The task: among 11 films with (110) faces that contain selenium, find one with an ionisation energy of 6.3 eV, give or take 0.1 eV. Each candidate is calculated separately with r2SCAN, using VASP.

The table below lists the mean nearest-neighbour distance of each candidate, known from earlier calculations.

\begin{tabular}{lrrr}
\hline
candidate & crystal structure & film & mean nearest-neighbour distance (Å) \\
\hline
MgSe(110) & zinc blende & 4.2 Å & 2.487 \\
Na2Se(110) & antifluorite & 14.5 Å & 2.887 \\
SrSe(110) & rock salt & 6.6 Å & 3.086 \\
LiGaSe2(110) & I-42d & 4.2 Å & 2.468 \\
CaSe(110) & rock salt & 6.2 Å & 2.921 \\
CdSe(110) & zinc blende & 6.6 Å & 2.608 \\
SrMgSe2(110) & P4/mmm & 11.8 Å & 2.802 \\
Pb3TeSe2(110) & P2/m & 11.4 Å & 2.934 \\
Mg3Te2Se(110) & – & 12 Å, Se at the surface & 2.725 \\
Li2Se(110) & antifluorite & 4.3 Å & 2.490 \\
MgZnSe2(110) & I-42d & 8.2 Å & 2.436 \\
\hline
\end{tabular}

Among films with (110) faces that contain selenium, a larger mean nearest-neighbour distance has mostly gone with a lower ionisation energy in earlier results, which tells us where to look.

Starting with SrMgSe2(110), we get 4.7 eV.

This is too low, so a crystal with a smaller mean nearest-neighbour distance is chosen next: MgZnSe2(110), with a mean nearest-neighbour distance of 2.436 Å. It gives 6.3 eV.

The result is close enough, so the search can stop here with this crystal.